### Finding the pressure at which MgZnO2 (P3m1) reaches a target density

To find the pressure that brings the density of MgZnO2 (P3m1) to 4.24 g/cm³ (tolerance 0.01 g/cm³), we ran a series of MACE-MPA-0 calculations in MACE 0.3.16. Within this study, runs can be made at 0, 2.5, 5 and 10 GPa and at no other setting.

At 5 GPa, the initial calculation yields 4.27 g/cm³.

At this stage the result was too high. It is known that pressure raises the density, so 0 GPa was chosen next, giving 4.12 g/cm³.

Bracketed between 0 GPa and 5 GPa, the target was approached with a run at 2.5 GPa, which gives 4.20 g/cm³.

Neither 2.5 GPa nor 5 GPa, which are neighbouring settings, gives a result within the tolerance, although the target of 4.24 g/cm³ lies between their values. The closest result is that of 5 GPa, namely 4.27 g/cm³. A linear estimate between the two points gives about 3.9 GPa.